At what thickness of a film with (10-10) faces does the work function of RbC8 (P6/mmm) reach 3.287 eV, to within 0.002 eV? We answer this with calculations using LDA in GPAW. Calculations are possible at 4.3, 8.5, 12.8 and 17.1 Å, but not at any setting in between.

The first run, at 12.8 Å, gives 3.292 eV. That value is too high, but a single run does not show in which direction to move. A second run at 8.5 Å gives 3.293 eV. The last step went the wrong way, so the next run is on the other side, at 17.1 Å. It gives 3.286 eV. The target of 3.287 eV is met within the tolerance, and the search ends here.